Target: a density of states near the Fermi level of 1.769 states/eV per atom, within 0.020 states/eV per atom. Candidates: 14 crystals that contain boron. Each is calculated in turn with r2SCAN+rVV10 in VASP. The following table gives the mean nearest-neighbour distance of the candidates. These values come from earlier calculations.

<table>
<tr><th>candidate</th><th>mean nearest-neighbour distance (Å)</th></tr>
<tr><td>MoB (Cmcm)</td><td>2.080</td></tr>
<tr><td>Al2B3PN4 (R3m)</td><td>1.693</td></tr>
<tr><td>LaB6 (Pm-3m)</td><td>1.856</td></tr>
<tr><td>TaB2 (P6/mmm)</td><td>2.000</td></tr>
<tr><td>LuB6 (Pm-3m)</td><td>1.807</td></tr>
<tr><td>ScBN2 (Aem2)</td><td>1.601</td></tr>
<tr><td>AlBSbN (Cm)</td><td>1.863</td></tr>
<tr><td>VB (Cmcm)</td><td>2.006</td></tr>
<tr><td>MoB2 (P6/mmm)</td><td>1.964</td></tr>
<tr><td>Sc3BBi (Pm-3m)</td><td>2.529</td></tr>
<tr><td>RuB2 (Pmmn)</td><td>1.934</td></tr>
<tr><td>InB2P3 (Fmm2)</td><td>1.957</td></tr>
<tr><td>Y2B (R-3m)</td><td>2.597</td></tr>
<tr><td>AlBP2 (P-3m1)</td><td>2.181</td></tr>
</table>

Earlier results cover crystals that contain boron. Within this group, the density of states near the Fermi level is mostly higher when the mean nearest-neighbour distance is larger. This trend guides the next choice.

1. The search starts with AlBP2. The calculated density of states near the Fermi level is 0.255 states/eV per atom.
2. The value lies below the target. So the next candidate should have a larger mean nearest-neighbour distance. Y2B is chosen, at 2.597 Å. Its result is 1.756 states/eV per atom.

This is the crystal looked for. The search concludes.